The aim is to find the strain along [010] under uniaxial stress that gives Si2GeSnO8 (Imm2) a volume per atom of 9.37 Å³, within 0.01 Å³. This is worked out with a series of calculations using PET-MAD-S 1.6 in UPET. Only 0, +0.5, +1 and +1.5 % are available as settings for the runs.

The search opens at 0 %, with a result of 9.26 Å³. Physics gives a clear hint here, since stretching a crystal usually gives it more volume. As the value so far is too low, the next step is +1 %, which yields 9.33 Å³. A straight line through the last two runs reaches the target at about +1.57 %. The nearest available setting is +1.5 %, which gives 9.37 Å³. This is close enough to the target of 9.37 Å³, and the search stops.